### Finding the share of Ge replaced by Si that gives BaGe2 (I4_1/amd) a desired lattice parameter b

The question here is at which share of Ge replaced by Si the lattice parameter b of BaGe2 (I4_1/amd) reaches 6.6282 Å, within 0.0080 Å. Calculations with PET-OMat-S in UPET 0.3.1 are used to answer it. Calculations are available only at the following settings: 0, 25, 62.5, 87.5 and 100 %.

The search opens with a run at 0 %, which gives 6.7858 Å.

Starting at the limit of the range, the first run gave too high a value. The remaining settings all lie on one side of it. Of these, 25 % comes next. Its run gives 6.7476 Å.

That moved in the right direction without reaching the target. A run further on, at 62.5 %, gives 6.6974 Å.

We are closer but not there yet, so the next run goes further, to 87.5 %. It yields 6.6494 Å.

A straight line through the last two runs reaches the target at about 99 %. The nearest available setting is 100 %, which gives 6.6249 Å.

That is close enough to the target of 6.6282 Å, and the search stops.